The task is to find which of 11 films that contain arsenic has a work function of 5.00 eV, within 0.10 eV. The work function is calculated one candidate at a time with r2SCAN in the unnamed plane-wave code.

From earlier calculations, the mean nearest-neighbour distance of each candidate is already known:

| candidate | crystal structure | film | mean nearest-neighbour distance (Å) |
|---|---|---|---|
| Ca3Ag3SbAs2(10-10) | P-62m | 12.5 Å | 2.794 |
| Ba4Sr8As6O3(100) | – | 7 Å, Ba at the surface | 2.749 |
| In4Sb2AsP(11-20) | – | 8 Å, As at the surface | 2.752 |
| BaHfAs2(11-20) | R-3m | 6.0 Å | 2.788 |
| In2CuAsSe2(100) | I-4m2 | 6.3 Å | 2.500 |
| La2Co2SiAs(100) | – | 8 Å, As at the surface | 2.452 |
| W3AsC2(11-20) | – | 9 Å, As at the surface | 2.120 |
| Ti10Ta5Bi3As2(110) | – | 12 Å, As at the surface | 2.790 |
| Sr2As(100) | I4/mmm | 11.9 Å | 3.185 |
| VCrAs2(010) | Pmc2_1 | 18.5 Å | 2.377 |
| NiAs(11-20) | NiAs type | 9.1 Å | 2.334 |

Among films that contain arsenic, a larger mean nearest-neighbour distance has mostly gone with a smaller work function in earlier results. I used that to guide the choice.

For the first run I took In2CuAsSe2(100), and the result is 4.55 eV. This is less than the target, which points toward a smaller mean nearest-neighbour distance. VCrAs2(010), with 2.377 Å, gives 3.41 eV. This time the rule of thumb failed: VCrAs2(010) ended up further from the target. Clearly there is more to it than the mean nearest-neighbour distance, but the search continues. Since the value falls short, the next candidate is W3AsC2(11-20), whose mean nearest-neighbour distance of 2.120 Å is smaller. The result is 5.02 eV. This is close enough to the target of 5.00 eV, so the search ends here, after three runs.